At which pressure does Sr2ZrTiO6 (Amm2) have a band gap of 2.626 eV? We accept a deviation of 0.010 eV. The calculations use PBEsol in VASP. You can run the calculation at 0, 2, 4, 6 and 8 GPa, but at no other setting.

We start at 0 GPa. The result is 2.756 eV. The first run used the setting at one end of the range, and its value is too high. Only settings on one side are left. The next run uses 2 GPa. It gives 2.689 eV.

A straight line through the last two runs reaches the target at about 3.9 GPa. The nearest available setting is 4 GPa. It gives 2.628 eV. The run at 4 GPa gives 2.628 eV. This is within the tolerance, so the search ends after three runs.